## Selecting from crystals of space group Cm a crystal of given minimum optical phonon frequency

Among 11 crystals of space group Cm, we seek one whose minimum optical phonon frequency is 39 cm⁻¹ within 5 cm⁻¹, calculating candidates one by one with r2SCAN in the unnamed plane-wave code. The bulk modulus of every candidate is already known from previous calculations. The values are as follows.

```
candidate,bulk modulus (GPa)
Mg2HgSeS2,56
SiGe,85
ZnHgSe2,56
AlGaInP3,82
ScInN2,142
In4SbAsP2,57
CdCu2PbTeS3,59
AlGaInN3,180
Y2HfGeO7,116
B4SbAsP2,140
HgCdSe2,51
```

In earlier results for crystals of space group Cm, the bulk moduli and minimum optical phonon frequencies have mostly risen together, a higher bulk modulus usually meaning a higher minimum optical phonon frequency. The selection follows this pattern. The first candidate is ZnHgSe2, whose minimum optical phonon frequency comes out at 17 cm⁻¹. To raise the result, a candidate with a higher bulk modulus is needed, and AlGaInP3 (82 GPa) is calculated next, giving 86 cm⁻¹. A linear estimate places the target at a bulk modulus of about 64 GPa, and the remaining candidate nearest to it is CdCu2PbTeS3, whose bulk modulus is 59 GPa. Its result is 54 cm⁻¹. To lower the result, a candidate with a lower bulk modulus is needed, and In4SbAsP2 (57 GPa) is calculated next, giving 40 cm⁻¹. The target of 39 cm⁻¹ is reached by In4SbAsP2, at 40 cm⁻¹, after four runs in all.